Target mean nearest-neighbour distance for GaIr (CsCl type): search over thickness of a film with (110) faces

For GaIr (CsCl type), we look for the thickness of a film with (110) faces at which the mean nearest-neighbour distance equals 2.654 Å to within 0.003 Å. Each run uses PET-OMat-S in UPET. The available runs cover 4.3, 6.5, 8.7 and 10.8 Å and no other settings.

Starting from 6.5 Å, the calculation returns 2.606 Å. This is too low, and one run does not show which way to go. A second run at 4.3 Å gives 2.655 Å. That meets the target of 2.654 Å within the tolerance. The search ends after two runs.